The question is which of 9 crystals that contain nitrogen has a Fermi velocity of 9.1 ×10⁵ m/s, to within 0.1 ×10⁵ m/s. The Fermi velocity is calculated for one candidate at a time with VASP 6.6.1 at the AM05 level.

Earlier calculations give the mean nearest-neighbour distance of each candidate, as listed in the table below.

<table>
<tr><th>candidate</th><th>structure</th><th>mean nearest-neighbour distance (Å)</th></tr>
<tr><td>ZrWN2</td><td>P4/mmm</td><td>2.2060</td></tr>
<tr><td>MnN</td><td>rock salt</td><td>2.0219</td></tr>
<tr><td>HfTaCN</td><td>P4/mmm</td><td>2.2259</td></tr>
<tr><td>ZrTiN2</td><td>P4/mmm</td><td>2.1978</td></tr>
<tr><td>VN</td><td>rock salt</td><td>2.0385</td></tr>
<tr><td>NbN</td><td>Cm</td><td>2.0965</td></tr>
<tr><td>TiWN2</td><td>P4/mmm</td><td>2.1182</td></tr>
<tr><td>HfWN2</td><td>P4/mmm</td><td>2.1911</td></tr>
<tr><td>TiMoCN</td><td>R3m</td><td>2.1075</td></tr>
</table>

Which candidate to try is decided with reference to crystals that contain nitrogen, for which earlier work shows that a larger mean nearest-neighbour distance is mostly accompanied by a higher Fermi velocity.

Starting with HfWN2, one obtains a Fermi velocity of 6.2 ×10⁵ m/s. This is too low, so a crystal with a larger mean nearest-neighbour distance is taken next: HfTaCN, whose mean nearest-neighbour distance is 2.2259 Å. It gives 9.1 ×10⁵ m/s. As the value lies within the tolerance of the target, this crystal is the one sought, found after two runs.